Search for the biaxial strain in the (0001) plane that brings the strain normal to the plane of Ni3N (P6_322) to 1.22 %, within 0.20 %, using PBE calculations in CP2K 2026.2. The available settings are -2, -1, +1 and +2 %. No runs are possible between or beyond them.

Run 1, at +2 %, gives -2.19 %. As the value is too low and a crystal that is stretched in a plane usually gets thinner across it, the search moves to +1 %. This gives -1.11 %. Drawing a straight line through the last two points puts the target near -1.2 %. The closest setting on offer is -1 %. Result: 1.17 %. Inside the tolerance, so search finished. Total: three runs.